The objective is a band gap of 4.131 eV for ThGeO4 (I4_1/a), to within 0.010 eV, by adjusting the biaxial strain in the (001) plane. Each run is a PBEsol calculation in the unnamed plane-wave code. Only the following settings can be evaluated: -1.5, -0.75, 0, +0.75 and +1.5 %.

The first run, at 0 %, gives 4.066 eV.

The result lies below the target. To establish the direction, a second run is carried out at +0.75 %, which yields 3.977 eV.

The linear estimate based on the last two runs is approximately −0.55 %. The closest setting that can be used is −0.75 %, and it yields 4.135 eV.

The result agrees with the target of 4.131 eV within the tolerance, so no further runs are needed.